Sought is a crystal among 12 crystals of space group I4/mmm that contain iron whose formation energy lies within 0.020 eV/atom of −0.436 eV/atom. Calculations use PBE in VASP, one candidate after another.

Known volumes per atom of the candidates, from earlier calculations, are listed below.

```
candidate   volume per atom (Å³)
LuAl8Fe4                   14.43
V4Ga7Fe4                   13.85
Fe4Pd                      12.68
Fe4Ni                      11.68
DyFe8Co4                   12.63
TmFe2Si2                   14.92
FeCo2Ni                    11.09
DyAl8Fe4                   14.60
LuFe2Si3                   14.93
Fe4Pt                      12.69
HfAl8Fe4                   14.03
Fe5CuPd2N2                 11.56
```

Among crystals of space group I4/mmm that contain iron, a larger volume per atom has mostly gone with a lower formation energy in earlier results, so the search uses this as a guide.

1. The first candidate is Fe4Pt, with a formation energy of −0.058 eV/atom.
2. Too high. Next is LuFe2Si3, chosen for its larger volume per atom of 14.93 Å³, and it gives −0.477 eV/atom.
3. By a linear estimate from the last two results, the target lies at a volume per atom near 14.71 Å³. Closest among the rest is DyAl8Fe4, at 14.60 Å³, which gives −0.429 eV/atom.

Here the crystal meets the target of −0.436 eV/atom, and no further candidates need checking.